**Which of the crystals of space group Cm reaches a chosen effective hole mass**

We look among 10 crystals of space group Cm for one whose effective hole mass equals 0.18 mₑ to within 0.03 mₑ. Each candidate in turn receives a PBEsol calculation in the unnamed code. The table below lists the band gap for every candidate, taken from earlier calculations.

```
candidate,band gap (eV)
AlGa7N8,2.1
MgZnHgTe3,0.6
Ag10P2S8ICl3,1.2
HfTiPb2N4,2.0
AlGa4SbAs3P,0.5
Zn2TeSe,1.0
Zn3Al3SbAs2Se3,0.9
Lu3YO6,4.0
Zn4TeSe2S,0.8
AlGaIn2As3P,0.4
```

Among crystals of space group Cm, a larger band gap mostly goes with a larger effective hole mass, as earlier results show. The search uses this relation to choose its candidates.

1. We begin with Lu3YO6, which gives 0.88 mₑ.
2. The value lies above the target. We therefore choose HfTiPb2N4, with a smaller band gap of 2.0 eV, and obtain 0.73 mₑ.
3. We are above the target and move to AlGaIn2As3P, whose band gap of 0.4 eV is smaller. This gives 0.09 mₑ.
4. The last two results, joined by a straight line, point to a band gap of about 0.6 eV. Of the candidates left, MgZnHgTe3 (0.6 eV) comes closest, and its calculation returns 0.16 mₑ.

The result meets the target of 0.18 mₑ, so this crystal is the one sought.